The aim is to determine the thickness of a film with (010) faces for which WMoO4 (Cmmm) attains a density of states near the Fermi level of 0.325 states/eV per atom, within a tolerance of 0.004 states/eV per atom. The calculations are carried out in VASP with r2SCAN. Relaxation of the crystal structures had been carried out beforehand with PBEsol. Calculations are available only at the following settings: 3.5, 7, 10.5 and 14 Å.

The search begins at 3.5 Å, where the result is 0.772 states/eV per atom. At the extreme setting used first, the value was too high. This leaves only the settings on one side to be tried. The run at 10.5 Å gives 0.325 states/eV per atom. With this result inside the tolerance, the search is complete after two runs.